The task is to find the isotropic strain at which SnTe (rock salt) has a band gap of 0.13 eV, within 0.01 eV. Calculations with PBE, run in the unnamed plane-wave code, provide the answer. The available runs cover -0.5, 0, +0.5, +1, +1.5, +2, +2.5 and +3 % and nothing in between.

The search opens at +2.5 %, where the result is 0.24 eV. The result lies above the target, and one run cannot tell whether to raise or lower the setting. A second run at +1.5 % probes this and gives 0.17 eV. Treating the change between the last two runs as linear, we expect the target near +0.93 %. The run at +1 %, the nearest available, gives 0.13 eV. This is within tolerance, so +1 % is the answer, giving 0.13 eV after three runs.